The question addressed here is which of 11 crystals that contain silicon reaches a density of 4.72 g/cm³, allowing a deviation of 0.20 g/cm³. Candidates were calculated singly with PBEsol in VASP.

The following table gives the previously known mean atomic mass for every candidate.

```
candidate,structure,mean atomic mass (u)
ZrTiSi2,Pmmm,48.82
Mg2PtSi,P6_3/mmc,67.94
ZnCu2SiSe4,I-42m,67.06
Ti2SiSnO8,I-4m2,30.88
Ca2Ag3AuSi2S8,P2,57.09
NbPtSi,Pnma,105.36
SiGeSn6O16,Immm,44.54
LaRhSi3,I4mm,65.22
Ru4SiSn3,R3,98.56
TaVSi,P3m1,86.66
Ti5Pt3Si8,Pm,65.58
```

For crystals that contain silicon, earlier results indicate that the density is mostly higher where the mean atomic mass is higher. The choice of candidates follows this tendency.

A first calculation on ZnCu2SiSe4 yields 5.35 g/cm³. The value lies above the target. Ca2Ag3AuSi2S8, whose mean atomic mass is lower at 57.09 u, is therefore calculated next and gives 4.59 g/cm³. For Ca2Ag3AuSi2S8, the value of 4.59 g/cm³ is close enough to 4.72 g/cm³, and the search is complete.